# How to find the strain along [111] under uniaxial stress that gives FeCo (CsCl type) a wanted density

At which strain along [111] under uniaxial stress does the density of FeCo (CsCl type) reach 9.08 g/cm³, within 0.01 g/cm³? We answer this with calculations using LDA in GPAW 26.7.0. Runs are available at -2, -1, 0, +1 and +2 % and at no other settings.

Starting at 0 %, the calculation returns 8.98 g/cm³. The value so far is too low. We know that stretching a crystal usually lowers its density, so the next setting to try is -1 %. It gives 9.03 g/cm³. From a linear estimate through the last two runs we get about -2.0 %, so we run at the nearest available setting, -2 %. It gives 9.08 g/cm³. This result is close enough to the target, so the search stops after three runs.